Search among crystals of space group C2/m for a target Young's modulus

Which of 11 crystals of space group C2/m has a Young's modulus of 117.0 GPa, within 10.0 GPa? To answer this, I calculated the Young's modulus of one candidate after another with MACE-MPA-0 in MACE.

For reference, the candidates and their volume per atom, known from earlier calculations, are:

```
candidate,volume per atom (Å³)
Bi4PClO4,20.24
Zr5HfN6,12.15
Pd2W3Si4,14.15
Mo6C5,11.44
Pd3Pt2,15.48
Ga2Ni3Sb2,17.24
NiCu4,11.76
Sr4CoCuN4,18.20
Sc5InN6,11.69
HfTa2Mo2C5,11.18
YTaO4,15.66
```

For crystals of space group C2/m, earlier calculations show that the Young's modulus mostly falls as the volume per atom rises: a larger volume per atom usually comes with a lower Young's modulus. This guided my choice.

For the first candidate, Sc5InN6, the calculation gives 333.0 GPa.

Because this is too high, I picked Ga2Ni3Sb2 next, with a larger volume per atom (17.24 Å³). The calculation yields 76.2 GPa.

A linear estimate from the last two points gives a volume per atom of about 16.36 Å³, so I chose YTaO4, whose volume per atom of 15.66 Å³ is the nearest among the remaining candidates. This gives 110.1 GPa.

This crystal is therefore the one I was looking for.